Finding the biaxial strain in the (001) plane that gives Al2CuRh (P4/mmm) its wanted strain normal to the plane

Calculations with PBE in VASP 6.6.1 tell us at which biaxial strain in the (001) plane the strain normal to the plane of Al2CuRh (P4/mmm) equals 2.844 % within 0.300 %. Only the settings -2, -1, +1 and +2 % are available for a run, and the search stays within them.

The search begins at +1 %, which gives −1.369 %.

At this point the value is too low. The next run uses −2 %, because a crystal that is stretched in a plane usually gets thinner across it, and it gives 2.783 %.

With 2.783 % at −2 %, the result lies close enough to 2.844 %, and the search ends after two runs.